**Crystals that contain chlorine screened for density of states near the Fermi level**

Which of 13 crystals that contain chlorine has a density of states near the Fermi level of 0.697 states/eV per atom, within 0.020 states/eV per atom? The density of states near the Fermi level is calculated with r2SCAN+rVV10 in VASP, one candidate at a time. Before these calculations, the structures had been relaxed with rev-vdW-DF2.

For guidance, here is the known mean atomic mass of each candidate:

```
candidate,structure,mean atomic mass (u)
Ga2BiCl,P-6m2,96.0
CrAsCl,P3m1,54.1
Ga2SbCl,P-6m2,74.2
FeCl2,CdI2 type,42.2
Ru2Br3Cl3,Amm2,68.5
CdPbPCl,P3m1,96.5
In2SbCl,P-6m2,96.7
Fe2PCl,P4mm,44.5
WPCl,P-6m2,83.4
Ti2TeCl2O,Pmm2,51.7
W4PCl,P4mm,133.6
CdSiSbCl,P3m1,74.4
CrPCl,P-6m2,39.5
```

Among crystals that contain chlorine, those with a higher mean atomic mass mostly have a lower density of states near the Fermi level. We use this trend to choose the next candidate.

The search begins with Ga2BiCl. The result is 0.285 states/eV per atom. Since the result is too low, the next choice is CrPCl, with a lower mean atomic mass of 39.5 u. The calculation gives 0.765 states/eV per atom. A straight line through the two latest results hits the target at a mean atomic mass of roughly 47.5 u. The best match left is Fe2PCl with 44.5 u. Its value is 0.524 states/eV per atom. Below target. We move to a lower mean atomic mass and calculate FeCl2, at 42.2 u. This gives 0.696 states/eV per atom. Its result meets the target of 0.697 states/eV per atom. This crystal is the answer.